# Selecting from crystals that contain selenium by minimum direct gap

The search covers 11 crystals that contain selenium. Sought: a minimum direct gap of 1.1 eV within 0.1 eV, calculated with PW91 in PySCF 2.15.1, one candidate per run. Structures: relaxed with PBE before these calculations.

Candidates with their known mean atomic mass:

| candidate | mean atomic mass (u) |
|---|---|
| ZnSe (wurtzite) | 72 |
| MgSe (rock salt) | 52 |
| Pb4SeS3 (R-3m) | 125 |
| HgSe (P3_221) | 140 |
| Cd4TeSe2S (Pm) | 96 |
| Pb5Te4Se (I4/mmm) | 163 |
| BaLi2SnSe4 (I-42m) | 73 |
| Pb6Te3Se2S (C2/m) | 151 |
| CaPbSe2 (P4/mmm) | 101 |
| Sr3CaSe4 (Cmmm) | 77 |
| SnSe2 (I-42d) | 92 |

For crystals that contain selenium, mean atomic mass and minimum direct gap have mostly moved in opposite directions in earlier results: a higher mean atomic mass, a smaller minimum direct gap. Candidates are picked accordingly.

The first candidate, Pb5Te4Se, gives 0.5 eV. A lower mean atomic mass should raise the result. Candidate HgSe (140 u) gives 1.2 eV. The target was 1.1 eV, and this crystal meets it. Search stopped after two runs.